Tuning the volume per atom of ZrNbRu2Si2 (Pm) through the strain along [100] under uniaxial stress

To find the strain along [100] under uniaxial stress at which ZrNbRu2Si2 (Pm) attains a volume per atom of 15.36 Å³, within 0.01 Å³, we performed a series of PBE calculations with VASP 6.6.1. Since runs are possible only at -2, -1, 0, +1 and +2 %, the answer is restricted to these values.

We began at 0 %, where the calculation yields 15.44 Å³.

It is known that stretching a crystal usually gives it more volume. As the current result was too high, this pointed to −2 % as the next setting, and the run there gave 15.36 Å³.

The result is thus within the tolerance, and the search concluded after two runs in total.